Goal: a band gap of 1.17 eV for MoS2 (R3m), within 0.05 eV, by adjusting the number of layers. All runs use PBEsol in GPAW. Before these calculations, I relaxed the crystal structures with PBE+D3(BJ). Only the following settings can be used for a run: 1, 2, 3 and 5 layers.

At 3 layers, the first calculation yields 0.94 eV.
That is too low, and one run does not tell me which way to go, so I make a second run at 5 layers. It gives 0.74 eV.
Since the result moved away from the target, I go the other way, to 1 layer, and get 1.77 eV.
I choose 2 layers, between 1 layer and 3 layers, because the target lies between their results. This gives 1.16 eV.
The search is complete after four runs, as the result falls within the tolerance.